At which biaxial strain in the (001) plane does the density of states near the Fermi level of NbReTe2S2 (Pmn2_1) reach 0.37 states/eV per atom, within 0.01 states/eV per atom? Calculations with rev-vdW-DF2 in VASP are used to answer this. Calculations are available at -1.2, 0, +1.2 and +2.4 % and at no other settings.

Starting at 0 % gives a value of 0.39 states/eV per atom. Because one result cannot indicate the direction, and this one lies above the target, a second point at +1.2 % is calculated. It comes out at 0.42 states/eV per atom. Fitting a straight line to the last two runs gives an estimate of about −0.8 % for the target. With −1.2 % as the nearest available setting, the result is 0.37 states/eV per atom. This lies within the tolerance of the target, and the search ends after three runs.